Using Quantum ESPRESSO with PBEsol, the mean nearest-neighbour distance is calculated for one of 12 crystals of four elements after another, until one comes within 0.0200 Å of 2.4488 Å.

To guide the choice, the mean atomic mass is known for all candidates:

```
candidate           mean atomic mass (u)
Na2Mg2CS (P4mm)                       23
Zn4Te2SeS (P-42m)                     78
GaSb2AsP2 (P3m1)                      75
Sb2PIO (P4/nmm)                       83
Sr2HfNbO6 (P4/mmm)                    54
Sr2ZrPbO6 (Fm-3m)                     57
CuSnPF (P4/mmm)                       58
Y2AlGaN4 (Cmmm)                       41
Ag2TeH2O (Pm)                         60
La2CuAgSi2 (P-6m2)                    84
Sc2AlInN4 (Cmmm)                      36
CdHgSnTe4 (I-4)                      135
```

In earlier results for crystals of four elements, the ones with a higher mean atomic mass mostly had a larger mean nearest-neighbour distance as well. This serves as a guide for the search. Starting with CuSnPF, the calculation gives 2.2349 Å. To bring the value up, a crystal with a higher mean atomic mass is needed. Zn4Te2SeS, with a mean atomic mass of 78 u, gives 2.4412 Å. With 2.4412 Å, Zn4Te2SeS meets the target of 2.4488 Å, after two runs.